Selecting from films with (100) faces by ionisation energy

Runs with r2SCAN in VASP are used to find a crystal with an ionisation energy of 5.615 eV, within 0.100 eV. There are 17 films with (100) faces to choose from, and they are calculated one at a time. The following table gives the band gap of each candidate. The values come from earlier calculations.

```
candidate         crystal structure    film  band gap (eV)
Ga3In2SbAs4(100)              I-4m2   4.2 Å            0.9
Cs2S3(100)                   Cmc2_1   7.6 Å            2.1
AlIn2As3(100)                 I-4m2   8.4 Å            1.4
SnO2(100)                    rutile   7.3 Å            2.1
Mg2SeS(100)                    Pmmn   7.5 Å            2.1
NbSi2BiO8(100)                I-4m2   3.4 Å            1.5
KNa2AsO4(100)                 I-42m  14.3 Å            3.9
RbAuI3(100)                    C2/m   5.9 Å            0.9
HfSnO4(100)                    Cmmm  16.9 Å            1.9
La2BiN(100)                  P4/nmm   4.8 Å            0.9
CdAg2SiTe4(100)               I-42m  15.7 Å            1.0
CuAsS(100)                     Pnma  11.3 Å            0.3
KAgSb2S4(100)                    C2  10.2 Å            1.7
SrCu2O3(100)                   Cmmm   7.8 Å            0.1
Sc3InN4(100)                 I4/mmm   9.0 Å            1.7
MgZn2Te3(100)                  Imm2   8.7 Å            2.6
Lu4S5O(100)                      C2  19.6 Å            2.9
```

For films with (100) faces, earlier results link band gap and ionisation energy. A higher value of one mostly comes with a higher value of the other. The choice of candidates follows this.

The first candidate is HfSnO4(100). Its ionisation energy comes out as 7.640 eV. This result is too high. A crystal with a smaller band gap is therefore next. This is CuAsS(100), with a band gap of 0.3 eV. It gives 4.437 eV. The result is too low. So the search turns to a larger band gap. The choice is CdAg2SiTe4(100), at 1.0 eV. Its result is 5.628 eV. The result matches the target of 5.615 eV within the tolerance. The search ends with this crystal.